Which of 10 crystals that contain strontium has an elastic constant C33 of 245.66 GPa, within 9.00 GPa? We calculate the elastic constant C33 for one candidate at a time. Each run uses SevenNet-0 in SevenNet.

The formation energy of each candidate was calculated earlier. The next table gives these values.

| candidate | structure | formation energy (eV/atom) |
|---|---|---|
| SrNb2PbO6 | P4/mmm | −2.3886 |
| SrCaSn2O6 | P4/mmm | −2.1654 |
| Sr3ZrOsO7 | I4mm | −2.5162 |
| Sr3BPO3 | P6_3/mmc | −2.3433 |
| BaSrHfSnO6 | P4/nmm | −2.8243 |
| SrZrS2F2 | P4mm | −2.4849 |
| KSrNb2O6 | P4/mmm | −2.6686 |
| Sr3LaSi8 | R32 | −0.4248 |
| Sr2ScBiO6 | P4/mmm | −2.3800 |
| SrEuSe2 | P4/mmm | −2.0651 |

We know something about crystals that contain strontium from earlier results. When their formation energy rises, their elastic constant C33 mostly falls. So a candidate with a higher formation energy likely has a lower elastic constant C33.

We start with SrZrS2F2. The result is 184.58 GPa.

We are below the target. Next is BaSrHfSnO6, with a lower formation energy of −2.8243 eV/atom. Its result is 290.95 GPa.

The last two results give a linear estimate. The target should lie at a formation energy of about −2.6798 eV/atom. Among those left, KSrNb2O6 is closest at −2.6686 eV/atom. It yields 337.01 GPa.

With KSrNb2O6, the result moved in the wrong direction. The rule of thumb failed here. Other factors besides the formation energy must matter. The search goes on. We are above the target. Next is Sr3ZrOsO7, with a higher formation energy of −2.5162 eV/atom. Its result is 240.28 GPa.

This crystal meets the tolerance. The search ends after four runs.